We look for the pressure at which LuTiSeO6 (P312) has a mean nearest-neighbour distance of 1.954 Å. A difference of 0.002 Å is allowed. The runs use SevenNet-l3i5 in SevenNet 0.13.0. Only a fixed set of settings can be used. These are 0, 4, 8 and 12 GPa.

Our first calculation is at 8 GPa. It yields 1.941 Å. With the value too low, and knowing that pressure usually brings the atoms closer together, we choose 0 GPa. This run gives 1.967 Å.

Fit a straight line to the last two points. It predicts the target at about 4.0 GPa. So we try 4 GPa, which gives 1.954 Å. The result lies within the tolerance of the target value. We stop.